One candidate at a time, the formation energy of 12 crystals of space group P2_1/m is calculated with PBEsol in VASP 6.6.1 until one comes to -0.615 eV/atom, within 0.100 eV/atom.

Known values of mean atomic mass for the candidates:

```json
[
  {"candidate": "TaNb3N4", "mean atomic mass (u)": 64.5},
  {"candidate": "CoNiPd2Pt2", "mean atomic mass (u)": 120.1},
  {"candidate": "TaNbO5", "mean atomic mass (u)": 50.6},
  {"candidate": "Nb2Cr2CN", "mean atomic mass (u)": 52.6},
  {"candidate": "NiCu2Ag", "mean atomic mass (u)": 73.4},
  {"candidate": "FeCo", "mean atomic mass (u)": 57.4},
  {"candidate": "CdSnO2", "mean atomic mass (u)": 65.8},
  {"candidate": "BaTiAl2O6", "mean atomic mass (u)": 33.5},
  {"candidate": "CuPd2Sn", "mean atomic mass (u)": 98.8},
  {"candidate": "ZrTi3Si4", "mean atomic mass (u)": 43.4},
  {"candidate": "ScTlSeS", "mean atomic mass (u)": 90.1},
  {"candidate": "Sc3GaN4", "mean atomic mass (u)": 32.6}
]
```

Earlier results for crystals of space group P2_1/m show that those with a higher mean atomic mass mostly have a higher formation energy. This guides the choice.

First calculated: Sc3GaN4, at -1.581 eV/atom.

The result falls short of the target. Next is a crystal with a higher mean atomic mass, FeCo (57.4 u), which gives 0.018 eV/atom.

From the last two points, a linear estimate points to a mean atomic mass of roughly 47.6 u. TaNbO5, with 50.6 u, is the nearest candidate left. Its result is -2.829 eV/atom.

Linear estimate: mean atomic mass about 55.9 u. Nearest remaining candidate: Nb2Cr2CN, at 52.6 u. Result: -0.658 eV/atom.

This is the crystal that was looked for, after four runs.